Identifying a crystal with the required minimum direct gap among crystals of space group P2_1/m

From a set of 12 crystals of space group P2_1/m, a crystal with a minimum direct gap of 1.58 eV is sought, with a tolerance of 0.08 eV. The minimum direct gap is computed for one candidate at a time using r2SCAN+rVV10 in VASP 6.6.1. All calculations were performed on structures that had been relaxed beforehand with PBE+D3(BJ). Each candidate is listed below together with its mean atomic mass, which is already known.

```
candidate,mean atomic mass (u)
Mo2SeS3,61.2
MgSn2O3,51.6
W2TeSe3,122.0
Mo2TeS3,69.3
ZrHfS4,66.3
ZrSe3,82.0
CdBiClO2,77.8
BiSbTe3,142.7
CdSnO2,65.8
MgSnO2,43.8
ZnSnO2,54.0
V2O5,26.0
```

Earlier results for crystals of space group P2_1/m show that those with a higher mean atomic mass mostly have a smaller minimum direct gap. This relation is used to guide the choice of candidates.

The first calculation is carried out for ZrSe3 and yields a minimum direct gap of 0.56 eV. This is too low, so a crystal with a lower mean atomic mass is chosen next: MgSnO2, with a mean atomic mass of 43.8 u. It gives 2.53 eV. Fitting a straight line to the last two points gives a mean atomic mass of roughly 62.2 u for the target. Among the candidates left, Mo2SeS3, with 61.2 u, is closest. Its result is 1.42 eV. A straight line through the last two results places the target at a mean atomic mass of about 58.7 u. Of the remaining candidates, ZnSnO2 comes closest, at 54.0 u, and gives 1.57 eV. This is the crystal that was sought, and the search concludes here.